Target for this series: a density of states near the Fermi level of 0.733 states/eV per atom for W2Mo (Fmmm), within 0.010 states/eV per atom, by adjusting the thickness of a film with (010) faces. Calculations are done with PBE in Quantum ESPRESSO 7.5. Only the settings 4.5, 6.8, 9 and 11.3 Å were available for the calculations.

The first run, at 6.8 Å, gave 0.907 states/eV per atom. The value exceeds the target, and one run alone does not indicate the direction. A second run at 4.5 Å gave 0.988 states/eV per atom. That step increased the distance to the target. The search was therefore continued on the other side, at 11.3 Å, giving 0.727 states/eV per atom. The target is thus met within the tolerance, and the search concludes.

A complete record of the runs, arranged in the order in which they were performed, is given below.

| thickness (Å) | DOS within 0.2 eV of the Fermi level (states/eV per atom) |
|---|---|
| 6.8 | 0.907 |
| 4.5 | 0.988 |
| 11.3 | 0.727 |